### Finding the share of S replaced by Se that gives Mg3ZnS4 (Pm-3m) a chosen volume per atom

Problem: find the share of S replaced by Se for which the calculated volume per atom of Mg3ZnS4 (Pm-3m) lies within 0.100 Å³ of 19.095 Å³. Method: PBEsol, in VASP 6.6.1. Only the following settings are available for runs: 0, 25, 50, 75 and 100 %.

We begin at 100 % and obtain 19.761 Å³. The result at the extreme setting exceeds the target, which leaves settings on a single side. Of these, 50 % is the next to run, and it returns 18.388 Å³. From a straight line through the last two points we estimate 76 %. The closest setting available is 75 %, giving 19.088 Å³. That is within the tolerance, and the search is complete.